Selecting from crystals of space group R-3m by basal-plane thermal expansion coefficient at 300 K

Among 15 crystals of space group R-3m, we look for one whose basal-plane thermal expansion coefficient at 300 K is 12.9 ×10⁻⁶/K, allowing 0.6 ×10⁻⁶/K. Each candidate's basal-plane thermal expansion coefficient at 300 K is calculated in turn using PBEsol in VASP 6.6.1.

Each candidate has already had its bulk modulus calculated, and these earlier results are summarised below.

```
candidate  bulk modulus (GPa)
SrCN2                   62.56
Ca2PCl                  38.91
NaInO2                  98.70
LiBiSe2                 41.89
Al4C3                  165.51
MgHgO2                 104.64
CdCN2                   98.18
LiCoO2                 160.68
LiYTe2                  36.35
B                      218.36
Sr2NCl                  53.30
GaAlN2                 247.88
KLuS2                   49.10
NaScSe2                 46.74
Al2SbP                  83.34
```

For crystals of space group R-3m, earlier results indicate that the bulk modulus and the basal-plane thermal expansion coefficient at 300 K mostly move in opposite directions, with a higher bulk modulus going with a smaller basal-plane thermal expansion coefficient at 300 K. We let this guide the search. We start with LiCoO2 and obtain a basal-plane thermal expansion coefficient at 300 K of 8.0 ×10⁻⁶/K. Since the result is below the target, we turn to a crystal with a lower bulk modulus, namely CdCN2 (98.18 GPa). It gives 13.0 ×10⁻⁶/K. We have therefore found the crystal in question and can stop here.